Among 11 crystals that contain niobium, one with a minimum optical phonon frequency of 257 cm⁻¹, within 7 cm⁻¹, was sought. Candidates were calculated one after another with r2SCAN in GPAW. The volume per atom of each candidate was known from earlier calculations and is listed below.

```
candidate              volume per atom (Å³)
TaNbP2 (P-6m2)                         15.9
TaNbC2 (P4/mmm)                        11.2
NbSi2 (I4/mmm)                         14.7
TaNb3As2P2 (Pmm2)                      16.7
NbCo2Ir (P4/mmm)                       12.9
NbFeSb (half-Heusler)                  17.4
TiNbRu2 (Heusler)                      15.1
TaNbAs2 (Imm2)                         17.5
NbGa2 (P6/mmm)                         16.0
NbB2 (P6/mmm)                           9.2
NaNbS2 (P6_3/mmc)                      17.9
```

Among crystals that contain niobium, a larger volume per atom had mostly gone with a lower minimum optical phonon frequency in earlier results. The search used this as a guide, within crystals that contain niobium only. Candidate 1, NbB2, gave a minimum optical phonon frequency of 425 cm⁻¹. The result lay above the target. The next candidate, NbSi2, had a larger volume per atom (14.7 Å³) and gave 257 cm⁻¹. The match was found here, after two runs.